# Finding the share of Ca replaced by Ba that sets the maximum gap near the Fermi level of CaF2 (fluorite)

Worked exercise: using PBEsol in CP2K 2026.2, determine the share of Ca replaced by Ba for which the maximum gap near the Fermi level of CaF2 (fluorite) equals 6.77 eV to within 0.04 eV. The crystal structures had been relaxed beforehand with HSE06. Only the settings 0, 6.25, 12.5 and 25 % can be computed. Intermediate values are not available.

The first run, at 25 %, gives 6.35 eV. With the first run made at a limit of the range and its value too low, settings on only one side are left for consideration. 12.5 % is selected next. The result is 6.77 eV. That result is close enough to the target of 6.77 eV, and the search ends after two runs.